**Screening crystals of space group P3m1 for a target elastic constant C12**

Which of 10 crystals of space group P3m1 reaches an elastic constant C12 of 38.6 GPa, within 4.0 GPa? To answer this, the elastic constant C12 is computed with SevenNet-l3i5 in SevenNet for one candidate at a time. As a starting point, the workflow draws on earlier calculations of the volume per atom, listed here for every candidate.

```
candidate   volume per atom (Å³)
TiAl2W3C2                 13.521
ScIn3N4                   15.681
In2TlP3                   26.898
ZnCuS2                    18.996
InCoAu2Sb                 21.152
Cd5HgSe3S3                28.217
TiNb2CN2                  10.697
Al2Ga4P3N3                15.786
ZnSiN2                    10.785
Si7Sn5                    26.380
```

Among crystals of space group P3m1, earlier results show that those with a larger volume per atom mostly have a lower elastic constant C12. This guides the choice of the next candidate.

The first candidate is TiAl2W3C2, whose elastic constant C12 comes out as 126.5 GPa. This is too high, so the next candidate should have a larger volume per atom. The choice is Si7Sn5, whose volume per atom is 26.380 Å³, and it gives 37.9 GPa. The result matches the target of 38.6 GPa within the tolerance, so the search stops with this crystal.